This section finds the biaxial strain in the (001) plane that gives KNbO3 (cubic perovskite) a density of 4.66 g/cm³. The tolerance is 0.01 g/cm³. PET-OMAD-S calculations in UPET are used. Calculations can be done at 0, +0.75, +1.5 and +2.25 % only.

First run: +1.5 %, giving 4.60 g/cm³. The value so far is too low. Since stretching a crystal usually lowers its density, the next setting is 0 %. It gives 4.71 g/cm³. From a straight line through the last two points, the target lies at about +0.68 %. The run at +0.75 % gives 4.65 g/cm³. That is close enough to 4.66 g/cm³. No further runs are needed.